# Screening crystals of space group R-3m for a prescribed volume per atom

Which of the 10 crystals of space group R-3m has a volume per atom of 13.6 Å³? A result within 0.7 Å³ is accepted, and the volume per atom is obtained for each candidate separately from PET-OMat-S calculations in UPET 0.3.1.

The following table gives the known mean atomic mass of every candidate.

| candidate | mean atomic mass (u) |
|---|---|
| LiVS2 | 31 |
| Al4Sn | 45 |
| HgAsSe2 | 108 |
| GaInO2 | 54 |
| ZrMoC2 | 53 |
| ZnPb3S4 | 102 |
| CdSnTe2 | 122 |
| Sn8Te4SeS3 | 102 |
| Nb3VN4 | 48 |
| Li5Cd2 | 37 |

The selection is guided by earlier results for crystals of space group R-3m, in which a higher mean atomic mass mostly accompanies a larger volume per atom. A first calculation is made for ZnPb3S4, giving 24.2 Å³. The value lies above the target. A candidate with a lower mean atomic mass is therefore needed, and ZrMoC2, with 53 u, is calculated, giving 11.5 Å³. A straight-line estimate gives a mean atomic mass of approximately 61 u for the target. Of the candidates left, GaInO2 lies nearest, at 54 u, and a value of 13.3 Å³ is found. Since the target of 13.6 Å³ is met within the tolerance, this crystal is taken as the answer.